I looked for the pressure at which GaCuO2 (R3m) has a lattice parameter c of 15.7657 Å, allowing 0.0200 Å either way, using SevenNet-l3i5 in SevenNet. Please keep in mind that the runs are restricted to 0, 1.5, 3 and 6 GPa.

I began at 0 GPa, which gave 16.0743 Å. It is known that pressure usually shortens the lattice parameters. As the value was too high, the next run used 3 GPa, and the result was 15.9224 Å.

Drawing a straight line through the last two results, one arrives at about 6.1 GPa. The closest setting available is 6 GPa, and it gave 15.7693 Å. As this is within the tolerance, no further runs were needed. The search took three runs in total.

All runs referred to so far appear in the table below, in the sequence in which they were performed.

```
pressure (GPa)    c (Å)
0               16.0743
3               15.9224
6               15.7693
```